This part of the report searches for the biaxial strain in the (001) plane that gives HfSiO4 (F-43m) a minimum direct gap of 5.258 eV, within 0.003 eV, based on calculations with PBEsol in SIESTA 5.4.2. Only the settings -2.4, -1.6, -0.8 and 0 % were available for the runs.

A first run was made at 0 % and gave 5.266 eV.

Run one used an end setting and came out too high. That leaves settings on one side only. Next is -0.8 %, which gives 5.252 eV.

Neither -0.8 % nor 0 % meets the tolerance, although the target of 5.258 eV lies between their results and the two settings are neighbours. The closest result is 5.252 eV, from -0.8 %. Drawing a straight line between both results gives about -0.46 % for the target.